I looked for the biaxial strain in the (0001) plane at which ZnBeS2 (P3m1) has an elastic constant C12 of 53.46 GPa, within 1.00 GPa. The runs used PBEsol in Quantum ESPRESSO 7.5. We can only run it at -3, -1.5, 0, +1.5 and +3 %.

At 0 %, the result was 57.38 GPa.

That was above the target, and one run can't show the direction. A second run at -1.5 % gave 64.71 GPa.

A straight line through the last two runs reaches the target at about +0.8 %. The nearest available setting is +1.5 %. It gave 50.33 GPa.

The search ends without a match. The target of 53.46 GPa lies between the results for 0 % and +1.5 %, which are neighbouring settings. Both miss the tolerance. +1.5 % comes closest, with 50.33 GPa. A line between the two points gives about +0.8 %.